**Finding the pressure at which BaSnSO2 (P4/mmm) attains a chosen lattice parameter a**

I sought the pressure at which the lattice parameter a of BaSnSO2 (P4/mmm) reaches 4.221 Å within 0.003 Å, using SevenNet-l3i5 calculations in SevenNet 0.13.0. Calculations can be carried out only at the following settings: 0, 1.5, 3 and 6 GPa.

I began at 0 GPa and obtained 4.287 Å. The value obtained so far was too high. Since pressure usually shortens the lattice parameters, I chose 3 GPa as the next setting, which gave 4.252 Å. A linear estimate from the last two runs places the target near 5.7 GPa. I therefore ran at 6 GPa, the closest setting available, and obtained 4.219 Å. With this value inside the tolerance, I stopped the search after three runs in total.